Calculations with PBE in SIESTA are used to identify the biaxial strain in the (0001) plane that brings the density of CoNiSi4 (R-3m) to 4.886 g/cm³, within 0.008 g/cm³. For this purpose, computations are limited to the values -2.4, -1.6, -0.8 and 0 %.

The search begins at 0 %, where the result is 4.834 g/cm³. The result so far is too low. The relation that stretching a crystal usually lowers its density determines the side on which the search continues, and the calculation at -0.8 % yields 4.888 g/cm³. This value lies within the tolerance, and the search concludes.